# Identification of a crystal with a target defect formation energy among point defects in crystals that contain tin

The aim was to find which of 12 point defects in crystals that contain tin has a defect formation energy of 3.10 eV to within 0.10 eV. Candidates were calculated one after another with UPET at the PET-MAD-S 1.6 level.

Values of the maximum shift of a host atom are available from earlier calculations for all candidates and are collected in the following table.

```
candidate   crystal structure                                                                   defect  max. shift of a host atom (Å)
CuAuSn                 I4/mmm                                             Au vacancy, cell of 29 atoms                            0.1
Si6GeSn3C2                 P3                               Si vacancy (site 2 of 2), cell of 35 atoms                            0.5
Ge2SnTe2Se               P3m1                               Te vacancy (6-fold site), cell of 23 atoms                            0.6
ZnSnAs2                   R3m                                      As-on-Zn antisite, cell of 28 atoms                            0.2
Au5Sn                     R32              Sn-on-Au antisite (next to 9 Au and 3 Sn), cell of 24 atoms                            0.2
Al4Cu4PdSn                 Cm  Al-on-Cu antisite (next to 4 Al, 3 Cu, 1 Pd and 2 Sn), cell of 30 atoms                            0.1
SnSb2Te4                    –                        Te vacancy (6-fold site), sheet, cell of 27 atoms                            0.4
Si3Sn                     R3m                                      Si-on-Sn antisite, cell of 28 atoms                            0.2
Si5Sn                   P-3m1                               Si vacancy (site 2 of 5), cell of 35 atoms                            2.0
Si3Ge4Sn                 P3m1                                        Si interstitial, cell of 33 atoms                            1.9
AuSn2                fluorite                                             Au vacancy, cell of 23 atoms                            0.1
GeSn4C3                   R3m                                      Sn-on-Ge antisite, cell of 32 atoms                            0.2
```

The choice of the next candidate was based on earlier results for point defects in crystals that contain tin, according to which a larger maximum shift of a host atom is mostly accompanied by a higher defect formation energy. A value of 1.65 eV was obtained for the first candidate, the Te vacancy in Ge2SnTe2Se. This result is too low, so a crystal with a larger maximum shift of a host atom was chosen next: the Si interstitial in Si3Ge4Sn, whose maximum shift of a host atom is 1.9 Å. It gave 3.10 eV. This crystal is therefore the one that was sought, and the search was ended.